# Which share of Sc replaced by Ti gives ScRu (CsCl type) the wanted entropy at 298 K

The task was to set the share of Sc replaced by Ti so that ScRu (CsCl type) had an entropy at 298 K of 26.1 J/(K·mol of atoms), within 0.3 J/(K·mol of atoms). Calculations with PBEsol in VASP answered it. We could run the calculations at 0, 25, 50, 75 and 100 % and at no other settings.

The search began at 75 %, which gave 27.1 J/(K·mol of atoms). That was too high. One run did not show which way to go, so we tried 25 %. It gave 30.1 J/(K·mol of atoms). A straight line through the last two runs reached the target at about 92 %. The nearest available setting was 100 %. It gave 26.1 J/(K·mol of atoms). This lay within the tolerance of the target, so we stopped.